Which of 9 crystals that contain gallium had a minimum direct gap of 1.92 eV, within 0.09 eV? To find out, we calculated the minimum direct gap of one candidate at a time, using r2SCAN+rVV10+SOC in the unnamed code. The following table shows the mean nearest-neighbour distance for each candidate, taken from earlier calculations.

\begin{tabular}{lrr}
\hline
candidate & structure & mean nearest-neighbour distance (Å) \\
\hline
Ga3InSe4 & P3m1 & 2.497 \\
LiMg2GaS4 & I-42m & 2.342 \\
YSc2Ga2N5 & Imm2 & 2.174 \\
Mg2GaAgS4 & I-42m & 2.352 \\
KMg2GaS4 & I-42m & 2.415 \\
Mg2GaAuS4 & I-42m & 2.346 \\
AlGa2N3 & Imm2 & 1.904 \\
Ga3InTe4 & P3m1 & 2.615 \\
Ga3InS4 & P3m1 & 2.380 \\
\hline
\end{tabular}

We used a trend seen in earlier results for crystals that contain gallium: those with a larger mean nearest-neighbour distance mostly had a smaller minimum direct gap. This guided which candidate we picked.

As the first candidate we took LiMg2GaS4. The result was 3.83 eV.

We were above the target. Following the rule of thumb, we tried Ga3InTe4, whose mean nearest-neighbour distance of 2.615 Å is larger. The result was 0.75 eV.

We drew a straight line through the last two results. It reached the target at a mean nearest-neighbour distance of about 2.511 Å, so we took Ga3InSe4, the closest remaining candidate at 2.497 Å. It gave 1.11 eV.

Too low. We moved to a crystal with a smaller mean nearest-neighbour distance and chose Mg2GaAuS4, at 2.346 Å. Its result was 1.91 eV.

That was close enough, and we had found the crystal we were after.